The goal is to find, among 12 crystals that contain gallium, a crystal whose elastic constant C33 is 49 GPa to within 8 GPa. The elastic constant C33 was computed with SevenNet-l3i5+D3(BJ) in SevenNet, candidate by candidate. Earlier calculations give the following mean nearest-neighbour distance for the candidates:

| candidate | mean nearest-neighbour distance (Å) |
|---|---|
| Ga2InP3 (P6_3mc) | 2.3949 |
| Al4GaAsP4 (I-4) | 2.3635 |
| Ga2InAs3 (P6_3mc) | 2.5021 |
| MgScGaO4 (R3m) | 1.9763 |
| GaInSe2 (P-6m2) | 2.5575 |
| Sr3TaGa3Si2O14 (P321) | 1.8470 |
| CaLiGaAs2 (P3m1) | 2.5554 |
| AlGaIn2O6 (P-6m2) | 1.9721 |
| GaInN2 (P3m1) | 2.0047 |
| GaAlP2 (P3m1) | 2.3550 |
| Al4GaAs4P (I-4) | 2.4073 |
| ScAlGa2S6 (R3) | 2.3969 |

Earlier results for crystals that contain gallium show that a larger mean nearest-neighbour distance mostly goes with a lower elastic constant C33, so that's a useful guide for picking the next candidate. The first calculation is for Sr3TaGa3Si2O14. It gives 189 GPa. That's too high, so next is a crystal with a larger mean nearest-neighbour distance: GaAlP2, at 2.3550 Å. It gives 176 GPa. That's above the target. Next is GaInSe2, whose mean nearest-neighbour distance is larger at 2.5575 Å, and it gives 44 GPa. This crystal fits 49 GPa, which means the search is over after three runs.